The aim is to find, among 10 crystals that contain tellurium, one with a density of 6.25 g/cm³ (tolerance 0.10 g/cm³). Each candidate is calculated in turn with vdW-DF-cx in SIESTA. The known mean atomic mass of each candidate:

\begin{tabular}{lr}
\hline
candidate & mean atomic mass (u) \\
\hline
NbTeSe (P6\_3mc) & 100 \\
Mg2GaCuTe4 (I-42m) & 87 \\
TiMoTe2S2 (P-6m2) & 77 \\
Zn6Te5Se (P3m1) & 92 \\
TaMoTe4 (Pm) & 131 \\
WMo2Te4Se2 (P3m1) & 116 \\
Cd4TeSe3 (P-43m) & 102 \\
PtWTe2Se2 (Pm) & 132 \\
MgHgTeSe (R3m) & 108 \\
PtGe2Te3 (Immm) & 121 \\
\hline
\end{tabular}

For crystals that contain tellurium, earlier results mostly pair a higher mean atomic mass with a higher density, and this guides the search. The first candidate is WMo2Te4Se2, with a density of 7.93 g/cm³. Too high. Next is Zn6Te5Se, with the lower mean atomic mass of 92 u, giving 5.60 g/cm³. The last two results, joined by a straight line, suggest a mean atomic mass of roughly 99 u. The remaining candidate nearest to it, NbTeSe at 100 u, yields 6.74 g/cm³. The search ends without a match. The results so far and the search rule put the wanted mean atomic mass between 92 u and 100 u, and no untried candidate falls in that range. The closest result was that of NbTeSe, at 6.74 g/cm³.